# Selecting among crystals with the Heusler structure that contain tin by degree of spin polarisation near the Fermi level

Calculations with WC in FLEUR are used to find, among 11 crystals with the Heusler structure that contain tin, one whose degree of spin polarisation near the Fermi level is 14 % within 2 %. Candidates are taken one at a time. All crystal structures were relaxed beforehand with PBEsol. The search is guided by the mean atomic mass, known for all candidates and given below.

| candidate | mean atomic mass (u) |
|---|---|
| VNi2Sn | 72 |
| Ni2ReSn | 106 |
| VFe2Sn | 70 |
| VMn2Sn | 70 |
| ZrCo2Sn | 82 |
| MnCoSn2 | 88 |
| VRh2Sn | 94 |
| NiRh2Sn | 96 |
| MnNi2Sn | 73 |
| CoRu2Sn | 95 |
| VCo2Sn | 72 |

Earlier results for crystals with the Heusler structure that contain tin show that those with a higher mean atomic mass mostly have a lower degree of spin polarisation near the Fermi level. This trend, which holds for crystals with the Heusler structure that contain tin, guides the choice of candidates.

The search starts with VNi2Sn, which gives 51 %. Since the result exceeds the target, VRh2Sn is chosen next for its higher mean atomic mass of 94 u. Its value is 52 %. The value for VRh2Sn departs from the target, contrary to expectation from its mean atomic mass. Other factors play a part, and the search proceeds. Since the result exceeds the target, Ni2ReSn is chosen next for its higher mean atomic mass of 106 u. Its value is 13 %. This is the crystal sought, as its value is close enough to 14 %.